We looked among 14 crystals of three elements for one whose band gap came to 2.750 eV, within 0.100 eV, calculating one candidate after another with BLYP+D3(BJ) in SIESTA 5.4.2. The mean atomic mass was already known for every candidate, as the table below lists.

```
candidate,mean atomic mass (u)
MgHg4Te5 (I-4m2),146
Ga4Se3S (R3m),68
Ag3PS4 (I-42m),60
SrSnO3 (cubic perovskite),51
Ca2PI (R-3m),60
Ga2SeS (P6_3mc),63
SrCaH4 (Pmc2_1),22
Mg2PI (R-3m),52
In2SeS (R3m),85
Ba2PI (R-3m),108
ZnSiO3 (R3c),28
AlGa5N6 (Cm),38
MgHg4S5 (I-4m2),99
MgGeO3 (R-3),29
```

Among crystals of three elements, a higher mean atomic mass had mostly gone together with a smaller band gap in earlier results. The search made use of this.

The search began with Ga4Se3S, which gave 0.541 eV. With the result too low, the next pick was SrCaH4, whose mean atomic mass was lower at 22 u. It gave 3.390 eV. A linear estimate from the last two results pointed to a mean atomic mass of roughly 32 u. The closest candidate left was MgGeO3 (29 u), which gave 3.351 eV. With the result too high, the next pick was SrSnO3, whose mean atomic mass was higher at 51 u. It gave 0.546 eV. A straight line through the last two results put the target at a mean atomic mass of about 34 u. Of the remaining candidates, AlGa5N6 came nearest, with 38 u, and it gave 2.215 eV. The search ended without a match. Judging by the results so far and the rule that had guided the search, the crystal we wanted should have had a mean atomic mass between 29 u and 38 u, yet none of the untried candidates fell in that range. The closest result, after five runs, was that of AlGa5N6, at 2.215 eV.